We search 10 crystals that contain ruthenium for a density of 4.8 g/cm³, allowing a tolerance of 0.3 g/cm³. Each candidate is treated individually with VASP at the rVV10 level. The mean atomic mass of each candidate, already known, is listed below.

```
candidate              mean atomic mass (u)
BaCaAlRuO6 (F-43m)                       40
Al4Ni3Ru (P4/mmm)                        48
RuO2 (Pa-3)                              44
HfAlRu3N3 (P-6m2)                        69
RuPBr (P-6m2)                            71
NbRuSb (half-Heusler)                   105
RuBN2 (P-6m2)                            35
CoRu11 (Pmm2)                            98
RuW7 (P-4m2)                            173
RuGe (Pnma)                              87
```

As earlier results for crystals that contain ruthenium show, candidates whose mean atomic mass is higher usually have a density that is higher as well. The search is steered by this trend.

The initial candidate, RuGe, returns a density of 9.3 g/cm³.

With the result too high, RuBN2 is selected for its lower mean atomic mass (35 u). Its calculated value is 4.8 g/cm³.

With this result, the desired crystal has been found after two runs in total.